We sought, among 12 crystals that contain niobium, one with a density of states near the Fermi level of 0.57 states/eV per atom, within 0.01 states/eV per atom. The density of states near the Fermi level was calculated for one candidate at a time, using LDA in SIESTA 5.4.2.

The mean nearest-neighbour distance of each candidate, known from earlier calculations, is listed in the following table.

```
candidate   structure  mean nearest-neighbour distance (Å)
Nb3IrSi4           Pm                               2.4769
NbPtS4           C2/m                               2.4085
Ta3NbC4          C2/m                               2.2043
Hf3NbAlSi3         Pm                               2.5366
NbGe2Sb           R3m                               2.6327
NbW              Cmmm                               2.7554
Ba2TiNbO6      P4/mmm                               2.1521
ZrNb2CN2         P3m1                               2.2088
NbWSe4          P-6m2                               2.5625
Ca2NbFeO6      P4/mmm                               2.0193
TiTaNbSi6          P2                               2.5419
Ta2Nb3As5        R-3m                               2.5956
```

Among crystals that contain niobium, a larger mean nearest-neighbour distance has mostly gone with a higher density of states near the Fermi level in earlier results. The search was guided by this relation.

1. We began with Hf3NbAlSi3, whose density of states near the Fermi level comes out as 0.24 states/eV per atom.
2. The result falls short of the target. Moving to a larger mean nearest-neighbour distance, we calculated NbW (2.7554 Å) and obtained 0.57 states/eV per atom.

The search among crystals stopped here, with the sought crystal identified after two runs.